Among 12 crystals that contain gallium, I looked for one with a band gap of 0.365 eV to within 0.050 eV, running LDA in SIESTA 5.4.2 on one candidate after the other.

Here is the mean atomic mass for all candidates, which was known beforehand.

```
candidate    structure  mean atomic mass (u)
YGa5N6           P-3m1                 43.46
Al3Ga2InP6          Pm                 43.42
GaAs         rock salt                 72.32
Ga4In4Se5S3       P3m1                 76.83
AlGa3AsP3          R3m                 50.50
GaInSe2           P3m1                 85.62
BeAlGaO4        P2_1/m                 24.24
GaSb2AsP2           Cm                 75.02
Ga3AsN2           Imm2                 52.02
ScVGa2            Pmmm                 58.84
GaCuO2            R-3m                 41.32
GaBSbP            P3m1                 58.32
```

For crystals that contain gallium, earlier results link a higher mean atomic mass to a smaller band gap in most cases. This is used to pick the next candidate.

I started with BeAlGaO4 and got a band gap of 3.626 eV. The result is above the target, so I moved to a crystal with a higher mean atomic mass, namely Ga4In4Se5S3 at 76.83 u. It gives 0.515 eV. Too high. The next candidate is GaInSe2, whose mean atomic mass is higher at 85.62 u, and it gives 0.315 eV. That matches the target within the tolerance, so the search stops with this crystal.